For Ba2TaAlSe6 (P4/mmm), we search for the pressure that brings the density to 6.116 g/cm³, accepting any result within 0.010 g/cm³. All runs use PBE in GPAW 26.7.0. Runs are available at 0, 1, 2 and 3 GPa and at no other settings.

Starting at 0 GPa, we get a result of 5.911 g/cm³. The value obtained so far is too low. Since pressure raises the density, the next run uses 1 GPa, which gives 6.014 g/cm³. Drawing a straight line through the last two points puts the target near 2.0 GPa. We run the closest available setting, 2 GPa, and obtain 6.110 g/cm³. That is within the tolerance, and the search stops here, after three runs in total.